For Na3ClO (Pm-3m), we look for the biaxial strain in the (001) plane at which the band gap equals 2.621 eV within 0.005 eV. Each run uses r2SCAN in VASP. The calculations cover only the settings 0, +0.5, +1 and +1.5 %.

At 0 %, the starting point, the calculation yields 2.724 eV. With the first run at the outermost setting and its value too high, all remaining settings lie on a single side. The calculation therefore continues with +0.5 %, which yields 2.690 eV. A straight line through the last two runs reaches the target at about +1.51 %. The nearest available setting is +1.5 %, and it gives 2.621 eV. With this value inside the tolerance, the search stops. It takes three runs in all.

For reference, the next table gathers all of these runs in the sequence in which they were performed.

```
strain (%)	band gap (eV)
0	2.724
0.5	2.690
1.5	2.621
```